# Searching crystals that contain bromine for a wanted minimum direct gap

I am looking for a crystal among 12 crystals that contain bromine whose minimum direct gap is 5.331 eV, within 0.200 eV. Each candidate is calculated in turn with r2SCAN+D4 in VASP.

Each candidate's mean atomic mass is already available and appears in the table below.

| candidate | mean atomic mass (u) |
|---|---|
| BiBr (C2/m) | 144.44 |
| KBr (rock salt) | 59.50 |
| CaCdBr4 (P2/m) | 78.68 |
| CsRbIBr (P4/mmm) | 106.30 |
| SbBr3 (C2/m) | 90.37 |
| Cs2IBr (P4/mmm) | 118.16 |
| CsCaIBr2 (Pmma) | 91.94 |
| BeBr2 (Ibam) | 56.27 |
| TeBr2 (rutile) | 95.80 |
| NaBr (rock salt) | 51.45 |
| Li6BrClO2 (P4/mmm) | 18.90 |
| BiBrO (P4/nmm) | 101.63 |

The choice is guided by earlier results for crystals that contain bromine. In these, crystals with a higher mean atomic mass mostly have a smaller minimum direct gap. I start with BiBrO, which gives 2.782 eV. The result is below the target. I turn to a crystal with a lower mean atomic mass, NaBr (51.45 u), which gives 5.098 eV. Below target. The next choice is Li6BrClO2, with a lower mean atomic mass of 18.90 u, giving 5.324 eV. That matches the target of 5.331 eV, and the search stops after three runs.